This search looks for the biaxial strain in the (001) plane that brings the density of ZrHf2CN2 (Imm2) to 11.50 g/cm³ within 0.02 g/cm³. All runs use LDA in VASP. At present, the calculations can be carried out at -1, 0, +1 and +2 % only.

At 0 %, the first result is 11.65 g/cm³. Our value at this stage is too high, and stretching a crystal usually lowers its density. The next setting is therefore +2 %, with a result of 11.33 g/cm³. Following a linear estimate from the last two results, the target lies near +0.9 %, so the next run is at +1 %. It gives 11.49 g/cm³. This lies within the tolerance, so the search ends here.

All of the runs mentioned above appear in the following table, in the order they were carried out.

| strain (%) | density (g/cm³) |
|---|---|
| 0 | 11.65 |
| 2 | 11.33 |
| 1 | 11.49 |